The question addressed here is which biaxial strain in the (001) plane brings the density of Ba2LaCu3O7 (Pmmm) to 6.87 g/cm³, to within 0.02 g/cm³, and it is answered by a series of r2SCAN calculations with VASP. Within the present set of calculations, the setting can take only the values -3, -1.5, 0, +1.5 and +3 %, and values in between are not accessible.

At 0 %, the starting point of the search, the result is 6.64 g/cm³. As the current result is too low and stretching a crystal usually lowers its density, the search continues on the side this indicates, with -1.5 %. That run gives 6.76 g/cm³. Fitting a straight line to the last two results suggests a setting of about -2.9 %. The run at -3 %, which is closest to this estimate, gives 6.88 g/cm³. This lies within the tolerance around the target of 6.87 g/cm³, so the search ends here after three runs.